## Searching crystals that contain germanium for a target effective electron mass

Target: an effective electron mass of 0.236 mₑ, within 0.010 mₑ, among 13 crystals that contain germanium. Candidates are computed one by one using revTPSS in VASP. All crystal structures had been relaxed with PBEsol before these calculations.

From earlier calculations, the candidates have the following band gaps:

```
candidate,structure,band gap (eV)
Si3Ge3N8,R3,3.131
Si2GeSnO8,P3m1,2.859
Sr4Ca4Ge3Sn,Pm,0.387
SiGeSn2O8,I-4,1.792
Sr4Ca4GeSn3,Pm,0.302
Ge3N4,I-43d,1.993
Sr2Ca2GeSn,Pmn2_1,0.341
Si3Ge3N8,C2,3.059
ZnGeP2,I-42d,1.186
SiGeSn2O8,Pm,1.689
SiGe5N8,I-4,2.357
Si7Ge,R3m,0.483
Si5GeN8,I-4,3.744
```

Following earlier results for crystals that contain germanium, in which a larger band gap mostly came with a larger effective electron mass, the choice is made accordingly.

We start with Si3Ge3N8 (C2), which gives 0.342 mₑ. Too high. Next is Ge3N4, with the smaller band gap of 1.993 eV, giving 0.201 mₑ. The last two results, joined by a straight line, suggest a band gap of roughly 2.258 eV. The remaining candidate nearest to it, SiGe5N8 at 2.357 eV, yields 0.240 mₑ. That matches 0.236 mₑ within tolerance, and this crystal is the one looked for, found after three runs.